Using VASP 6.6.1 with G0W0@PBE, 12 crystals of space group P-4m2 that contain oxygen are screened one at a time for a minimum direct gap of 3.200 eV, within 0.100 eV. Prior to the calculations, each structure was relaxed with r2SCAN. For guidance, the table gives the already known mean atomic mass of every candidate.

| candidate | mean atomic mass (u) |
|---|---|
| HfSnO4 | 60 |
| ScNbO4 | 34 |
| HfTiO4 | 48 |
| ZrHfO4 | 56 |
| HfGeO4 | 53 |
| ZrTiO4 | 34 |
| ZrHf3O8 | 63 |
| YTaO4 | 56 |
| Zr3HfO8 | 48 |
| ZrGe3O8 | 36 |
| YNbO4 | 41 |
| Hf3TiO8 | 59 |

For crystals of space group P-4m2 that contain oxygen, earlier results link a higher mean atomic mass to a larger minimum direct gap in most cases. The choice of candidates follows that trend.

1. Starting with ZrHf3O8 gives a minimum direct gap of 6.080 eV.
2. Too high. Moving to a lower mean atomic mass, the next candidate is YNbO4 (41 u), which gives 3.241 eV.

This is the crystal the search was looking for, so it ends here.